Screening crystals that contain silver for a chosen band gap

Goal: among 13 crystals that contain silver, find one whose band gap is 1.0 eV within 0.1 eV. Calculations use HSE06 in the unnamed plane-wave code, one crystal at a time.

We already have the formation energy of every candidate from earlier calculations. The table shows them.

```
candidate    structure  formation energy (eV/atom)
NaGa2AgTe4         I-4                     −0.5382
Ag2SnTe2Se      Cmc2_1                     −0.2446
CaMgGaAgSe4        I-4                     −1.1129
AgPN2            I-42d                     −0.1011
AlAgO2            R-3m                     −2.0255
Ag3PSe4         Pmn2_1                     −0.2036
In3Ag3Te5Se         Cm                     −0.2766
Al3AgAs2Se2      P-4m2                     −0.6805
InAg6Sn          P-6m2                     −0.0515
MgCuAgSiSe4        I-4                     −0.6521
Ag2SiTe3        Cmc2_1                     −0.1652
Zr4Ti4CuAg3       I4mm                     −0.0396
Al4Ni3Ag          Cmmm                     −0.5380
```

Earlier results for crystals that contain silver show that a higher formation energy mostly goes with a smaller band gap. This guides the choice. First candidate: Al4Ni3Ag, with 0.0 eV. Since the result is too low, the next candidate has a lower formation energy: CaMgGaAgSe4, at −1.1129 eV/atom, giving 2.4 eV. The linear estimate is a formation energy of about −0.7775 eV/atom. The closest remaining candidate is Al3AgAs2Se2, at −0.6805 eV/atom, which gives 2.1 eV. The value is above the target. We move to a higher formation energy and try NaGa2AgTe4 (−0.5382 eV/atom), which gives 1.6 eV. No crystal was found. The wanted formation energy should fall between −0.5382 eV/atom and −0.5380 eV/atom, going by the results and the rule behind the search. None of the remaining candidates falls there. NaGa2AgTe4 came closest, with 1.6 eV. The target was 1.0 eV.